A screen of films with (001) faces for a desired ionisation energy

This section seeks, among 11 films with (001) faces, a crystal whose ionisation energy equals 6.9 eV to within 0.1 eV, with each candidate calculated in turn using AM05 as implemented in SIESTA 5.4.2. Previous calculations supply the band gap of all candidates considered here, which are listed in the following table.

```
candidate,crystal structure,film,band gap (eV)
Zn3SbP5(001),–,"14 Å, Sb at the surface",1.287
Si(001),diamond,"5.4 Å, H-capped",1.943
AgAsO2(001),C2,6.3 Å,2.362
RbReO4(001),I4_1/a,16.2 Å,4.187
Zn3AsP5(001),–,"14 Å, As at the surface",1.458
Ta2ZnO6(001),P4_2/mnm,9.2 Å,2.861
YNbO4(001),P2/c,10.5 Å,3.379
ZrHfO4(001),P2_1,10.5 Å,2.783
NaBr(001),rock salt,11.9 Å,4.470
MgS(001),rock salt,12.9 Å,2.611
PbF2(001),Pnma,3.9 Å,4.413
```

Earlier results for films with (001) faces show that those with a larger band gap mostly have a higher ionisation energy, and this trend guides the choice of candidates.

The search begins with Zn3SbP5(001), whose ionisation energy comes out as 4.1 eV. The result lies below the target, so the next candidate should have a larger band gap. This is YNbO4(001), whose band gap is 3.379 eV, and it yields 6.9 eV. This crystal thus meets the target of 6.9 eV, which concludes the search.